This page records a search for the biaxial strain in the (001) plane that brings the volume per atom of CaF2 (fluorite) to 13.88 Å³ (tolerance 0.03 Å³), using SevenNet-0+D3(BJ) as implemented in SevenNet 0.13.0. Runs can be carried out at -1, 0, +1 and +2 % and at no other settings.

Starting at 0 %, the calculation returns 13.67 Å³.

The result up to this point is too low. Given that stretching a crystal usually gives it more volume, the setting +2 % is taken next, and it gives 14.06 Å³.

From a linear estimate based on the last two runs, about +1.1 % is expected to give the target. The calculation is therefore run at +1 % and returns 13.86 Å³.

The result is within the tolerance, so no further runs are needed. The search required three runs in total.